Which biaxial strain in the (0001) plane gives NaCNO (R3m) a volume per atom of 14.029 Å³, within 0.020 Å³? We address this with PET-MAD-S 1.6 calculations in UPET. Calculations are available only at 0, +0.5, +1 and +1.5 %.

The initial setting is 0 %. It yields 13.946 Å³. The current result is too low. It is known that stretching a crystal usually gives it more volume. This points to +1 %, which yields 14.147 Å³. A linear estimate from the last two runs points to about +0.41 %. We run the closest available setting, +0.5 %. This yields 14.037 Å³. It matches 14.029 Å³ within the tolerance. The search ends after three runs.